A target band gap among crystals with the rock-salt structure

This search asks which of 10 crystals with the rock-salt structure has a band gap of 5.9 eV, within 0.3 eV. We calculate the band gap with MS2 in GPAW 26.7.0, one candidate at a time. The crystal structures come from an earlier relaxation with PBEsol.

Each candidate comes with a known mean atomic mass, listed below.

| candidate | mean atomic mass (u) |
|---|---|
| TlBr | 142.1 |
| GeSb | 97.2 |
| ZnO | 40.7 |
| NaF | 21.0 |
| AlAs | 51.0 |
| KF | 29.0 |
| HfN | 96.2 |
| CsI | 129.9 |
| VN | 32.5 |
| LiF | 13.0 |

Earlier results for crystals with the rock-salt structure show that those with a higher mean atomic mass mostly have a smaller band gap. This guides the choice among the candidates.

The first candidate is LiF, with a band gap of 9.6 eV. Since the value is too high, we move to a higher mean atomic mass and calculate AlAs (51.0 u), which yields 0.0 eV. From a straight line through the last two points, the target lies at a mean atomic mass near 27.6 u. The nearest remaining crystal, KF at 29.0 u, returns 6.7 eV. A linear estimate through the last two results gives a mean atomic mass of about 31.6 u for the target. VN, at 32.5 u, comes closest among those left and yields 0.0 eV. The search ends without a match. The results so far and the rule that guides the search indicate that the wanted crystal should have a mean atomic mass between 29.0 u and 32.5 u, but no untried candidate falls in that range. The closest result is that of KF, at 6.7 eV.